**Which of the crystals of space group P6_3/mcm has the wanted elastic constant C12**

Sought is a crystal among 10 crystals of space group P6_3/mcm whose elastic constant C12 lies within 4.00 GPa of 121.13 GPa. Calculations use PET-OMAD-S in UPET 0.3.1, one candidate after another. Given data: the formation energy of every candidate, taken from earlier calculations.

```
candidate  formation energy (eV/atom)
Ti2Nb3Si3                     −0.7621
Y5Bi3                         −0.8129
Ca5Bi3                        −0.9039
Sr6GaAs5                      −1.0426
Hf3Nb2Al3                     −0.3197
Zr3Nb2Al3                     −0.3488
Sr6GaP5                       −1.0265
Hf3Ti2Si3                     −0.8737
Ta5C6                         −0.2192
Ta5P6                         −0.6272
```

To choose the next candidate, use the trend seen earlier for crystals of space group P6_3/mcm: those with a higher formation energy mostly have a higher elastic constant C12. Starting with Sr6GaP5, the result is 17.43 GPa. Below the target: a higher formation energy is needed, and Zr3Nb2Al3, at −0.3488 eV/atom, gives 94.73 GPa. Since the value is too low, the search moves to a higher formation energy. The choice is Ta5C6 (−0.2192 eV/atom), which gives 121.74 GPa. That matches the target of 121.13 GPa, and the search stops after three runs.